## Screening crystals of space group Pmm2 by band gap

The question is which of 10 crystals of space group Pmm2 reaches a band gap of 3.8 eV, to within 0.2 eV. Each candidate is calculated separately with r2SCAN+rVV10, using VASP. The crystal structures were relaxed beforehand with a different method, PBE. We already know the mean atomic mass of each candidate. These values are listed here.

| candidate | mean atomic mass (u) |
|---|---|
| BaCaHf2O6 | 63.04 |
| Zr4Hf3Ge | 121.62 |
| BaSrZr2O6 | 50.34 |
| Ni3Cu3Sn2 | 75.52 |
| BaCaZr2O6 | 45.59 |
| BaCaTi2O6 | 36.91 |
| Zn3CdTe3S | 90.43 |
| GeSnPbC | 102.64 |
| Zr3HfO8 | 48.35 |
| ZrSiSnC | 62.51 |

Among crystals of space group Pmm2, a higher mean atomic mass mostly goes with a smaller band gap, as earlier results show. We use this to choose among the candidates.

First, ZrSiSnC is calculated. The result is a band gap of 0.0 eV. The value is short of the target, so a crystal with a lower mean atomic mass comes next. For BaCaZr2O6, with 45.59 u, the result is 3.8 eV. This result is within the tolerance, so this is the crystal being sought.